Here we're looking for the shear strain between [1-100] and [11-20] that gives TiNbC2 (R-3m) a mean nearest-neighbour distance of 2.1865 Å, within 0.0020 Å. The calculations are done with PBE in VASP 6.6.1. We can only run it at 0, +1.8, +3.6 and +5.4 %, so those are the settings to pick from.

The first run, at 0 %, gives 2.1981 Å. Too high on the first try, and that was at the end of the range, so there is nothing further in that direction. We go to +3.6 %, which comes out at 2.1736 Å. If you draw a straight line through the last two points, it reaches the target near +1.7 %. So we go to +1.8 %, the closest available, and get 2.1858 Å. So we're within the tolerance, and that ends the search.